## Search over strain along [001] under uniaxial stress for a chosen density in SrTaNb2O6 (Amm2)

At which strain along [001] under uniaxial stress does the density of SrTaNb2O6 (Amm2) come to 7.502 g/cm³, within 0.007 g/cm³? Calculations with LDA in VASP 6.6.1 are used to answer this. Calculations are available only at the following settings: -1.6, -0.8, 0, +0.8 and +1.6 %.

The first run, at 0 %, gives 7.435 g/cm³. It is known that stretching a crystal usually lowers its density. With the current value too low, the next run therefore uses −0.8 % and returns 7.469 g/cm³.

The last two runs, joined by a straight line, point to about −1.58 %. The nearest setting that can be used is −1.6 %, giving 7.505 g/cm³. This value is acceptable, being within the tolerance, and the search concludes with three runs in all.

The complete record of these runs follows, arranged in the order in which they were performed.

| strain (%) | density (g/cm³) |
|---|---|
| 0 | 7.435 |
| −0.8 | 7.469 |
| −1.6 | 7.505 |